**Locating the pressure at which ZnSe (wurtzite) attains a given change in volume per atom**

For ZnSe (wurtzite), the pressure is sought at which the change in volume per atom equals −1.39 % to within 0.20 %. The calculations employ LDA and were run in Quantum ESPRESSO 7.5. Calculations can be carried out only at the following settings: 1, 2, 3 and 4 GPa.

The initial run was made at 3 GPa and produced −3.68 %.

The result lies below the target. Since one run alone does not indicate the direction of change, a further calculation was performed at 1 GPa. It gave −1.31 %.

This value agrees with the target of −1.39 % within the tolerance, and the search ends here.